Question: at which biaxial strain in the (001) plane does the density of IrGe (Pnma) reach 13.932 g/cm³, within 0.010 g/cm³? We answer this with TPSS calculations in VASP 6.6.1. Runs are only possible at -1, -0.5, 0, +0.5 and +1 %.

The search begins at +0.5 %, with a result of 13.982 g/cm³.

The last result is too high. The relevant physics is that stretching a crystal usually lowers its density. +1 % lies on the side this suggests. Its result is 13.925 g/cm³. This matches 13.932 g/cm³ within the tolerance. No further runs are needed.